**A chosen electronic permittivity sought among crystals of space group P-3m1**

Among 8 crystals of space group P-3m1, one with an electronic permittivity of 10.8 within 0.3 is sought. PBEsol calculations in the unnamed code, one candidate at a time.

The minimum direct gap of the candidates, from earlier calculations:

| candidate | minimum direct gap (eV) |
|---|---|
| Cs5RbBr6 | 4.30 |
| Ba3Ti2SnO9 | 2.65 |
| Y2InN3 | 1.92 |
| Ba2CaTi3O9 | 2.00 |
| CaMg2Sb2 | 1.38 |
| K2TiF6 | 5.02 |
| Ba3ZrSn2O9 | 3.07 |
| Mg3P2 | 1.76 |

In earlier results for crystals of space group P-3m1, minimum direct gaps and electronic permittivities mostly move in opposite directions: a larger minimum direct gap usually means a lower electronic permittivity. This guides the choice. The first candidate, Ba3ZrSn2O9, gives 4.7. Below the target, so a smaller minimum direct gap is tried next. Mg3P2, at 1.76 eV, gives 9.4. Since the result falls short, the next pick has a smaller minimum direct gap: CaMg2Sb2 at 1.38 eV, yielding 10.7. This crystal is the one looked for, and the search ends here.